The aim is to find which of 13 crystals that contain aluminium has a formation energy of -1.0007 eV/atom, within 0.1000 eV/atom. The formation energy is calculated for one candidate at a time with SevenNet-l3i5 in SevenNet. The following table gives the volume per atom of every candidate. These values come from earlier calculations.

```
candidate	structure	volume per atom (Å³)
YAlGa2O6	R3	10.8
AlIn6N7	C2/m	12.5
AlAu2	P6_3/mmc	17.1
Al3Cu3Ag2	P-6m2	15.8
Al4GaCo5	P4/mmm	11.7
Al2In2As3P	Amm2	25.7
Al3As3N8	Pm	12.1
AlCo2Ag2As	P3m1	15.6
Sr2TaAlO6	Fm-3m	12.2
Sc3Al4GaO12	R3	9.9
Al2Cu2Rh	R3m	13.8
LuAlO3	I4/mcm	10.0
SrAl2SnO6	I-42m	10.6
```

For crystals that contain aluminium, earlier results indicate that the formation energy is mostly higher when the volume per atom is larger. This rule guided the next choice.

The first candidate is Al3As3N8, with a formation energy of -0.3081 eV/atom. The value exceeds the target. Next is LuAlO3, whose volume per atom is smaller, at 10.0 Å³. The result is -3.2719 eV/atom. From the last two results, a linear estimate gives roughly 11.6 Å³ for the volume per atom. The candidate left that comes nearest is Al4GaCo5 (11.7 Å³). It gives -0.5818 eV/atom. A straight line through the last two results puts the target at a volume per atom of about 11.4 Å³. Of the candidates left, YAlGa2O6 comes nearest, with 10.8 Å³, and it gives -2.4842 eV/atom. Based on the results and the rule used to guide the search, the crystal sought should have a volume per atom between 10.8 Å³ and 11.7 Å³. None of the remaining candidates falls within these limits, so the search was stopped. The nearest value came from Al4GaCo5 (-0.5818 eV/atom).